The aim is to find the biaxial strain in the (001) plane at which the Drude plasma energy of MoSi2 (I4/mmm) reaches 2.55 eV, to within 0.03 eV. This is answered with PBEsol calculations in the unnamed code. The set of permitted settings is limited to -2.4, -1.2, 0, +1.2 and +2.4 %, and any run must use one of these.

At 0 %, the starting point, the result is 2.41 eV. The value is too low. With only one point there is no indication of direction, so a second run follows at +1.2 %, giving 2.29 eV. On a linear estimate from the two most recent runs, the target lies near -1.4 %. A run at -1.2 %, the nearest available setting, gives 2.56 eV. With this the target of 2.55 eV is met to within tolerance, and no further runs are needed.